## Finding the biaxial strain in the (0001) plane that gives Rb2SnF6 (P-3m1) the wanted density

The question here is what biaxial strain in the (0001) plane brings the density of Rb2SnF6 (P-3m1) to 3.994 g/cm³, to within 0.007 g/cm³. Calculations with PBE in GPAW answer it. The settings we could run are 0, +1, +2 and +3 %. Nothing in between was computed.

Starting point 0 %, result 4.089 g/cm³.

Stretching a crystal usually lowers its density. Given that the value is too high, +1 % is the sensible next setting, and it gives 4.042 g/cm³.

Drawing a straight line through the last two results puts the target near +2.0 %. I ran the nearest setting, +2 %, and got 3.991 g/cm³.

Good enough. The search ends here, after three runs in total.

Below is the full list of runs, in the order I made them.

```
strain (%)	density (g/cm³)
0	4.089
1	4.042
2	3.991
```